**Adjustment of biaxial strain in the (0001) plane to reach the required volume per atom of AlInO3 (R3m)**

For AlInO3 (R3m), the biaxial strain in the (0001) plane is varied until the volume per atom equals 10.639 Å³ within 0.010 Å³. Each run is a PET-OMAD-S+D3(BJ) calculation in UPET. Only the settings -1.5, -1, -0.5 and 0 % can be run.

Run 1 at −1.5 %: 10.574 Å³. Stretching a crystal usually gives it more volume. With the value too low, this points to −0.5 % as the next setting. Result: 10.705 Å³. From a straight line through the two latest results, the target falls at roughly −1.00 %. The closest available setting is −1 %. It yields 10.640 Å³. The run at −1 % gives 10.640 Å³, which meets the target of 10.639 Å³. Total: three runs.